# Finding the biaxial strain in the (11-20) plane that gives Si3N4 (P6_3/m) a chosen mean nearest-neighbour distance

The question is which biaxial strain in the (11-20) plane gives Si3N4 (P6_3/m) a mean nearest-neighbour distance of 1.7316 Å, with a tolerance of 0.0006 Å. Runs with PET-OMAD-S in UPET 0.3.1 settle it. We can run the calculation only at -0.8, 0, +0.8 and +1.6 %.

We start the search at 0 %, which gives 1.7373 Å. The value so far is too high. Since stretching a crystal usually moves its atoms apart, the next run moves to -0.8 %, which gives 1.7316 Å. The result is close enough to the target of 1.7316 Å, so no further run is needed.